Here I look among 16 crystals that contain titanium for one with a mean nearest-neighbour distance of 1.948 Å within 0.030 Å, calculating each candidate in turn with PET-OMat-S in UPET.

Known in advance is the mean atomic mass of each candidate, as follows.

\begin{tabular}{lrr}
\hline
candidate & structure & mean atomic mass (u) \\
\hline
ZrTi2 & P6/mmm & 62.3 \\
TiTaW & P3m1 & 137.6 \\
Sr7CaTi8O24 & Pm-3m & 35.5 \\
Ti6TaNbSi8 & Fmmm & 49.1 \\
TiO2 & C2/c & 26.6 \\
TiCo4Mo & F-43m & 63.3 \\
YTiO3 & P3m1 & 37.0 \\
Ti3Al & P6\_3/mmc & 42.6 \\
Hf2TiC3 & P2/m & 73.5 \\
Ti2N & rutile & 36.6 \\
HfTiSi3Ge & C2 & 63.9 \\
Ti2Ta & cubic Laves & 92.2 \\
TiTa2Co9 & P4/mmm & 78.3 \\
TiMo3 & Pm-3n & 83.9 \\
BaTiTe2H2 & Pmm2 & 73.7 \\
TiSiC2 & R3m & 25.0 \\
\hline
\end{tabular}

Among crystals that contain titanium, a higher mean atomic mass has mostly gone with a larger mean nearest-neighbour distance in earlier results, and this guides my choice.

I start with HfTiSi3Ge, whose mean nearest-neighbour distance comes out as 2.616 Å. Too high. I move to a lower mean atomic mass and choose TiSiC2 (25.0 u), which gives 1.947 Å. The result is within the tolerance, so this is the crystal I wanted.